Among 12 crystals of space group R3m, the one with a maximum zone-centre phonon frequency without LO shift of 285.8 cm⁻¹, within 10.0 cm⁻¹, is sought. Candidates are calculated one after another with PET-OMAD-S, using UPET. The table below lists the mean nearest-neighbour distance of each candidate as obtained in earlier calculations.

```
candidate	mean nearest-neighbour distance (Å)
Ge4SnTe2S3	2.72
CdRuAsP	2.33
GaSb3As3P	2.58
GeSe	2.65
MgZn3HgS5	2.35
ZnSnAsN	2.16
CdHg4S5	2.54
LiAlPCl	2.30
ZnGa4As4S	2.41
Al2Ga5Sb3As4	2.50
TaWSiC	2.27
Si4Ge5Sn	2.42
```

Among crystals of space group R3m, earlier calculations indicate that those with a larger mean nearest-neighbour distance generally have a lower maximum zone-centre phonon frequency without LO shift, and the selection was made on this basis.

The search begins with LiAlPCl, which gives 505.1 cm⁻¹. To lower the result, a candidate with a larger mean nearest-neighbour distance is selected: CdHg4S5 (2.54 Å), giving 284.3 cm⁻¹. As the result lies within the tolerance, the search ended with this crystal.